Of 11 crystals that contain sulfur, I want the one whose minimum direct gap is 0.532 eV, within 0.070 eV. Calculations with PBEsol in VASP are done for one candidate at a time. For all candidates the mean atomic mass is known in advance:

| candidate | structure | mean atomic mass (u) |
|---|---|---|
| YAgSO | R3m | 61 |
| Mg5Cd3S8 | P-4 | 45 |
| SrGa2S4 | Cccm | 51 |
| MgZn2CdS4 | Cm | 49 |
| Cd5Se4S | I-4m2 | 91 |
| AgGaS2 | P3m1 | 60 |
| BeAg2GeS4 | I-42m | 53 |
| P2S5 | Fdd2 | 32 |
| ZnGa2S4 | I-42m | 48 |
| Cd4Te3S | Pmm2 | 108 |
| Pb4Te3S | C2/m | 155 |

For crystals that contain sulfur, those whose mean atomic mass is higher have mostly had a minimum direct gap that is smaller, according to earlier results. That guides which candidate comes next.

Starting with P2S5, the minimum direct gap is 1.551 eV.

Too high, so I pick Cd5Se4S, whose mean atomic mass is higher at 91 u. Its result is 0.547 eV.

That matches the target of 0.532 eV, and the search stops after two runs.